The task is to find, among 10 crystals of four elements, one with a minimum direct gap of 2.2 eV ± 0.1 eV. Candidates are calculated one after another with r2SCAN in VASP 6.6.1. The following table lists the candidates with their mean atomic mass, which is known beforehand.

| candidate | structure | mean atomic mass (u) |
|---|---|---|
| NaAlSiO4 | P6_3 | 20.29 |
| MgAg2SnS4 | I-42m | 60.87 |
| GaInTeS2 | Imm2 | 75.25 |
| ZrSn2PbO6 | Fm-3m | 63.18 |
| HfSnPb2O6 | P4mm | 80.76 |
| HfSiGe2O8 | C2/m | 39.99 |
| Ga3AgAs2Te2 | P-4m2 | 90.26 |
| LaCuTeS | P2_1/c | 90.53 |
| Sr2ScNbO6 | P4/mmm | 40.91 |
| Rb6SbPTe8 | Amm2 | 105.40 |

For crystals of four elements, earlier results suggest that the mean atomic mass and the minimum direct gap mostly move in opposite directions. Candidates with a higher mean atomic mass are therefore expected to have a smaller minimum direct gap.

The first run is for NaAlSiO4 and gives 4.8 eV.

Because the last result exceeds the target, GaInTeS2 is taken next for its higher mean atomic mass of 75.25 u. Its result is 2.2 eV.

GaInTeS2 meets the target of 2.2 eV with 2.2 eV, after two runs.